# Search across films that contain germanium for a given ionisation energy

The aim is to find, among 14 films that contain germanium, one with an ionisation energy of 5.318 eV within 0.200 eV. Candidates are calculated one by one using r2SCAN in VASP 6.6.1. Before these calculations, all structures had been relaxed with PBEsol.

Earlier calculations give the following values of band gap for the candidates.

\begin{tabular}{lrrr}
\hline
candidate & crystal structure & film & band gap (eV) \\
\hline
GeSnTe2(110) & P4/mmm & 6.1 Å & 0.3 \\
SiGeSn(100) & Imm2 & 4.1 Å, H-capped & 2.1 \\
Sc2GeS4(100) & I-4m2 & 7.8 Å & 0.8 \\
SiGe(110) & zinc blende & 3.9 Å, H-capped & 2.4 \\
TiGeO4(001) & P-42\_1m & 5.9 Å & 3.3 \\
MgGeAs2(110) & I-42d & 6.3 Å & 0.6 \\
Cu2GeSe3(010) & Cc & 11.8 Å & 0.3 \\
GeSn2Te2S(11-20) & P3m1 & 8.4 Å & 0.8 \\
GeSb2Se4(11-20) & R-3m & 7.7 Å & 0.8 \\
GeSn(0001) & R-3m & 14.1 Å, H-capped & 0.2 \\
Ag2GeS3(100) & Cmc2\_1 & 17.5 Å & 1.3 \\
CdCu2GeSe4(100) & I-42m & 11.5 Å & 1.0 \\
ZrGeO4(001) & – & 10 Å, O at the surface & 4.5 \\
ZrPtGe(110) & half-Heusler & 4.3 Å & 0.2 \\
\hline
\end{tabular}

Earlier results for films that contain germanium show that those with a larger band gap mostly have a higher ionisation energy, and this guides the choice of the next candidate.

1. The first candidate is GeSnTe2(110), with a calculated ionisation energy of 3.915 eV.
2. Since the value is too low, SiGeSn(100) is tried next because of its larger band gap of 2.1 eV. Its result is 5.062 eV.
3. From the last two results, a linear estimate places the target at about 2.5 eV in band gap. Among those left, SiGe(110) is nearest, with 2.4 eV, and returns 5.168 eV.

With this result inside the tolerance, the crystal sought has been found.